### Which of the crystals of space group Fmmm has the wanted density

Which of 14 crystals of space group Fmmm has a density of 7.908 g/cm³, to within 0.400 g/cm³? I answer it with LDA in SIESTA 5.4.2, one candidate after another. For each candidate, the mean atomic mass is already known. The table gives it.

```
candidate,mean atomic mass (u)
Sn,118.71
Pd2SeO,76.95
W2Mo,154.54
Bi,208.98
CdSnPb,146.11
Ga,69.72
W3Mo2,148.68
Ta2W,181.91
In3Sn2,116.38
GaTlTeSe,120.17
TaW2,182.88
AgSnPb,144.59
TaNbSi,100.65
Zr2CN,52.12
```

Among crystals of space group Fmmm, a higher mean atomic mass mostly goes with a higher density, according to earlier results. That guides which candidate I try.

My first calculation is for TaNbSi and gives 10.727 g/cm³.

The value is too high. Next is Ga, with a lower mean atomic mass of 69.72 u, and it gives 6.454 g/cm³.

A straight line through the last two results puts the target at a mean atomic mass of about 80.24 u. Of the crystals left, Pd2SeO comes nearest (76.95 u), and it gives 8.024 g/cm³.

That is within the tolerance, so this is the crystal the search was for.